This section determines the biaxial strain in the (0001) plane for which Ti2AlC (P6_3/mmc) attains a mean nearest-neighbour distance of 2.3079 Å, to within 0.0020 Å, using r2SCAN calculations in the unnamed plane-wave code. Runs can be carried out only at -2, -1, 0, +1 and +2 %, so the answer has to be found among these settings.

As a starting point, a run at -1 % yields 2.2894 Å. Stretching a crystal usually moves its atoms apart, as is known from physics. With the current value too low, this fixes the side on which the next setting lies, and 0 % was therefore run. Its result was 2.2986 Å. A linear estimate from the last two points puts the target at roughly +1.0 %. The next run is therefore made at +1 %, the nearest available setting, and gives 2.3080 Å. This result lies close enough to the target, so no further runs are needed.